The biaxial strain in the (001) plane is varied until the calculated volume per atom of YSc5N6 (Pmmm) comes within 0.030 Å³ of 11.145 Å³. All runs use PBEsol in Quantum ESPRESSO. Runs are restricted to the settings -3, -2, -1 and 0 %.

Starting at 0 %, the calculation gives 11.679 Å³.

At this stage the result was too high. It is known that stretching a crystal usually gives it more volume. Accordingly, the search moved to −2 %, where the calculated value was 11.333 Å³.

The straight line through the two most recent points crosses the target at about −3.1 %. A run at −3 %, the nearest available setting, gives 11.165 Å³.

As this is within the tolerance of the target value, no further runs were made. The search required three runs.